# Maximum atomic spin moment search among crystals of two elements

Which of 13 crystals of two elements has a maximum atomic spin moment of 2.37 μB within 0.10 μB? Candidates calculated in turn with PBEsol using SIESTA. Candidates with their density of states near the Fermi level, as calculated before:

| candidate | DOS within 0.2 eV of the Fermi level (states/eV per atom) |
|---|---|
| FeF2 (P4_2/mnm) | 0.7 |
| MnAu4 (I4/m) | 0.3 |
| Fe3As (Pm-3n) | 0.7 |
| Fe3Sn (Cu3Au type) | 0.8 |
| CoCu (C2/m) | 0.8 |
| MnGa (P2_13) | 0.9 |
| CrPt (P4/mmm) | 1.0 |
| AlCo3 (Cu3Au type) | 1.6 |
| Co2Cu (C2/m) | 0.9 |
| CoCu5 (P-3m1) | 0.5 |
| Fe3Ge (P6_3/mmc) | 0.6 |
| FeMo (CsCl type) | 1.0 |
| NiPd (P6/mmm) | 1.6 |

The choice of candidates relies on earlier results for crystals of two elements, in which a higher density of states near the Fermi level has mostly come with a smaller maximum atomic spin moment. AlCo3 first. Result 1.28 μB. To bring the result up, CrPt is calculated next, with a lower density of states near the Fermi level of 1.0 states/eV per atom. It gives 0.76 μB. Against the heuristic: CrPt is further from the target. Density of states near the Fermi level is not all that counts. Continuing. To bring the result up, MnAu4 is calculated next, with a lower density of states near the Fermi level of 0.3 states/eV per atom. It gives 4.06 μB. Above target. The next candidate, MnGa, has a higher density of states near the Fermi level of 0.9 states/eV per atom and returns 2.17 μB. Below target, so lower density of states near the Fermi level next: Fe3Sn, density of states near the Fermi level 0.8 states/eV per atom, gives 2.31 μB. This crystal fits. No further candidates checked.